Among 14 films that contain tantalum, one with a surface energy of 1.20 J/m² to within 0.10 J/m² was sought. Candidates were calculated one at a time with PBE in CP2K. For reference, the table below lists the mean nearest-neighbour distance of all candidates, taken from earlier calculations.

```
candidate	crystal structure	film	mean nearest-neighbour distance (Å)
TaN(10-10)	P-62m	7.5 Å	2.08
CaTa2O6(100)	P4_2/mnm	7.4 Å	1.94
TaWSi4(010)	Cmmm	8.0 Å	2.55
TaNbMo2(110)	Heusler	9.0 Å	2.73
TaC(11-20)	P6_3/mmc	5.6 Å	2.08
TaWO4(100)	Cmmm	3.5 Å	1.95
TaMoN(100)	P4/nmm	6.2 Å	2.09
ScTaO4(001)	P2/c	7.7 Å	1.92
TiTa2C3(001)	Immm	9.4 Å	2.15
Ta2VC3(001)	Immm	9.2 Å	2.12
TaRu3(111)	Cu3Au type	8.9 Å	2.64
HfTaO4(11-20)	R-3m	5.3 Å	2.06
LuTaO4(001)	P2/c	10.5 Å	1.94
TaV(100)	Cmmm	8.0 Å	2.61
```

For films that contain tantalum, earlier results indicate that the surface energy is mostly higher where the mean nearest-neighbour distance is larger. This relation was used to choose candidates.

First in line is TaMoN(100), yielding 3.14 J/m².

As the value is above the target, CaTa2O6(100) is chosen next for its smaller mean nearest-neighbour distance of 1.94 Å, and it gives 0.71 J/m².

Next, TaWO4(100) is chosen, since its mean nearest-neighbour distance of 1.95 Å lies nearest to 1.97 Å, where a straight line through the last two results meets the target. It gives 1.14 J/m².

Hence this crystal is the one being looked for, and no further candidates need to be examined.